# A survey of crystals of four elements for a chosen shear modulus

Calculations with SevenNet at the SevenNet-l3i5 level are applied to 10 crystals of four elements, one at a time, to find a crystal whose shear modulus is 85.0 GPa within 2.0 GPa.

The table below lists the mean nearest-neighbour distance of each candidate, taken from earlier calculations.

```
candidate   structure  mean nearest-neighbour distance (Å)
Ba3ZrNb2O9     P4/mmm                                2.255
Ti2NbCo8W        Pmm2                                2.467
SrTa2PbO6       Fm-3m                                2.210
Sr3Ti2NbO9     P4/mmm                                2.140
Hf2NiPtSi4         Pm                                2.464
Mg2ZnCuO4        P4mm                                2.118
ZrHfTiN3         P3m1                                2.210
Nb2WCN2         P-6m2                                2.185
YScAl2O6        P-3m1                                1.935
Li4CuAgSb2        R3m                                2.777
```

Among crystals of four elements, earlier results indicate that a larger mean nearest-neighbour distance mostly goes together with a lower shear modulus, which served as a guide in selecting the next candidate. The first candidate is Ti2NbCo8W, whose shear modulus comes out as 70.1 GPa. As the result falls short of the target, the search turns to a crystal with a smaller mean nearest-neighbour distance, namely Ba3ZrNb2O9 (2.255 Å), and obtains 76.7 GPa. On a linear estimate from the two latest results, the target corresponds to a mean nearest-neighbour distance of roughly 1.988 Å, so YScAl2O6 (1.935 Å), the closest of those left, is calculated next and yields 85.1 GPa. This value matches the target of 85.0 GPa within the tolerance, so this crystal is the one sought.